The question is which of 9 crystals of space group Cmme has a bulk modulus of 52 GPa, within 5 GPa. The bulk modulus is calculated one candidate at a time with PET-OMat-S in UPET 0.3.1.

Earlier calculations give the mean nearest-neighbour distance for every candidate. The following table lists them.

| candidate | mean nearest-neighbour distance (Å) |
|---|---|
| MnFeCo | 2.4315 |
| ScGeSbS4 | 2.6458 |
| HfCoRuSi2 | 2.4021 |
| ScGeSbSe4 | 2.7678 |
| HfCoNiSi2 | 2.3659 |
| HfCoPdSi2 | 2.4105 |
| HfCoPtSi2 | 2.4121 |
| VMoGe4 | 2.6784 |
| Al2CuRu | 2.5600 |

Earlier results for crystals of space group Cmme show that those with a larger mean nearest-neighbour distance mostly have a lower bulk modulus. This trend guides the choice of candidates.

We start with MnFeCo. The calculation gives 133 GPa.

The value is above the target. The next candidate needs a larger mean nearest-neighbour distance. VMoGe4 has 2.6784 Å and gives 145 GPa.

For VMoGe4, the result went the wrong way. The mean nearest-neighbour distance alone does not determine the outcome. Since the result exceeds the target, ScGeSbSe4 follows, its mean nearest-neighbour distance being larger at 2.7678 Å. The result is 52 GPa.

This is the crystal that was looked for. No further candidates need to be checked.